The target was a band gap of 4.02 eV for SiC (wurtzite), within 0.05 eV, reached by varying the thickness of a hydrogen-capped film with (11-20) faces. The calculations used HSE06@PBE in GPAW. Structure relaxation had been done earlier with r2SCAN. Runs were possible only at 4.6, 6.2, 7.7 and 9.2 Å.

The first run, at 4.6 Å, gave 4.72 eV. An initial value above the target, obtained at the limit of the range, left settings on only one side to try. Next was 6.2 Å: 4.43 eV. The result moved toward the target but fell short. A run further on, at 9.2 Å, gave 3.81 eV. With the target between the values at 6.2 Å and 9.2 Å, the next setting was 7.7 Å. It returned 4.04 eV. The result fell inside the tolerance, so no further runs were made. The search took four runs.